# Finding the biaxial strain in the (0001) plane that gives SiGe7 (P3m1) the wanted volume per atom

The aim is to locate the biaxial strain in the (0001) plane for which SiGe7 (P3m1) has a volume per atom of 22.681 Å³, accurate to 0.060 Å³, and LAMMPS calculations at the Tersoff level serve this purpose. Calculations are available only at 0, +1, +2 and +3 %, so the answer has to be drawn from these settings.

Starting at 0 %, one obtains 22.278 Å³. The result so far was too low, and since stretching a crystal usually gives it more volume, the next run used +2 %, which gave 23.006 Å³. A straight line through the last two runs reaches the target at about +1.1 %, and the nearest available setting, +1 %, gives 22.639 Å³. As this result falls within the tolerance around the target of 22.681 Å³, the search stopped at this point.